## Search over biaxial strain in the (001) plane for a wanted volume per atom of SrPtGe3 (I4mm)

It was to be found at which biaxial strain in the (001) plane the volume per atom of SrPtGe3 (I4mm) comes to 20.212 Å³, within 0.050 Å³. For this, calculations were run with PET-OMat-S in UPET 0.3.1. Runs can only be carried out at the following settings: -4.5, -3, -1.5 and 0 %.

First, a run at 0 % was made, giving 21.149 Å³. So far the value is too high. The next setting, −3 %, was picked on the side indicated by the fact that stretching a crystal usually gives it more volume, and it gave 20.520 Å³. A straight line through the last two results gives about −4.5 % for the target. The nearest available setting is −4.5 %, which gave 20.226 Å³. With this result the target of 20.212 Å³ is reached within the tolerance, and the search was ended after three runs.